**Setting the volume per atom of MgCu2 (cubic Laves) by strain along [001] under uniaxial stress**

We looked for the strain along [001] under uniaxial stress that brings the volume per atom of MgCu2 (cubic Laves) to 14.006 Å³ (tolerance 0.010 Å³), calculating with PBEsol in VASP 6.6.1. The settings open to us are limited to 0, +1.5, +3 and +4.5 %.

A first calculation at 0 % yields 13.941 Å³. So far the result is too low, and stretching a crystal usually gives it more volume. That points to +3 %, which gives 14.069 Å³. Drawing a straight line through the last two results suggests about +1.5 %. The nearest setting we can use is +1.5 %, giving 14.003 Å³. That is within the tolerance of the target, so the search stops here.

The full sequence of runs is set out below in the order in which they were made.

| strain (%) | volume per atom (Å³) |
|---|---|
| 0 | 13.941 |
| 3 | 14.069 |
| 1.5 | 14.003 |